### Tuning the change in volume per atom of TiVGe2 (Pmmm) through the pressure

This search seeks the pressure for which the change in volume per atom of TiVGe2 (Pmmm) equals -3.2 % within 0.2 %. All runs are PBE calculations in VASP 6.6.1. Only the settings 1.5, 3, 4.5 and 6 GPa are available for calculation.

A first calculation at 3 GPa gives -2.2 %. This is above the target. Since one run gives no direction, a second is made at 4.5 GPa. The result is -3.2 %. The deviation from -3.2 % is within the tolerance. In total, the search took two runs.